The aim here is to find the strain along [100] under uniaxial stress for which TiTa (Cmmm) has a density of states at the Fermi level of 1.807 states/eV per atom, within 0.008 states/eV per atom, using revPBE calculations in VASP. Runs are limited to -2.4, -1.6, -0.8 and 0 %, and no intermediate settings are available.

Starting at 0 %, we obtain 1.871 states/eV per atom. A value that is too high at the outermost setting leaves only one direction for the search. The next run therefore used −0.8 %, and the value obtained was 1.848 states/eV per atom.

Drawing a straight line through the two most recent points gives about −2.23 % for the target. The closest setting we can use is −2.4 %, and it yields 1.782 states/eV per atom. A linear estimate from the last two results places the target near −1.79 %. We therefore run at −1.6 %, the closest available setting, and obtain 1.824 states/eV per atom. No setting meets the tolerance. The target of 1.807 states/eV per atom lies between the results for the neighbouring settings −2.4 % and −1.6 %, but neither is close enough. The closer of the two is −1.6 %, with 1.824 states/eV per atom, and a straight line between the two results reaches the target at about −1.92 %.